# Screening crystals of space group I-42m that contain nitrogen by effective electron mass

Which of 8 crystals of space group I-42m that contain nitrogen has an effective electron mass of 0.138 mₑ, within 0.020 mₑ? To find out, I calculated the effective electron mass of the candidates one at a time with PBE in VASP.

As a starting point, here are the band gaps of the candidates from earlier calculations.

\begin{tabular}{lr}
\hline
candidate & band gap (eV) \\
\hline
Al4As3N & 0.68 \\
YAlIn2N4 & 1.09 \\
AlIn2BN4 & 0.79 \\
Sr3Li4PbN4 & 0.73 \\
AlGaIn2N4 & 0.65 \\
GaAl3N4 & 3.31 \\
K2Li2HfTiN4 & 2.00 \\
ScAlIn2N4 & 1.55 \\
\hline
\end{tabular}

In earlier results for crystals of space group I-42m that contain nitrogen, the band gaps and effective electron masses mostly rise together, a larger band gap going with a larger effective electron mass. I used this when choosing among the candidates.

The first candidate was AlGaIn2N4, for which the effective electron mass came out as 0.098 mₑ. Since this falls short of the target, I turned to a crystal with a larger band gap, namely Sr3Li4PbN4 (0.73 eV), and obtained 1.134 mₑ. As the value was too high, I moved to Al4As3N, whose band gap of 0.68 eV is smaller. It gave 0.155 mₑ. This is the crystal I was looking for, so the search ends here.